Calculations with EAM in LAMMPS are used to determine the pressure at which TaAl2 (P6_222) has a lattice parameter c of 6.9153 Å, within 0.0090 Å. Runs can be carried out at 0, 4, 8, 12 and 16 GPa, and at no other settings.

At 12 GPa, the initial calculation yields 6.9593 Å. Given that pressure usually shortens the lattice parameters, and that the present value is too high, the setting 16 GPa follows. Its result is 6.9133 Å.

With this value inside the tolerance, no further runs are needed. From interpolation between the runs, a value of exactly 6.9153 Å is expected at about 15.83 GPa.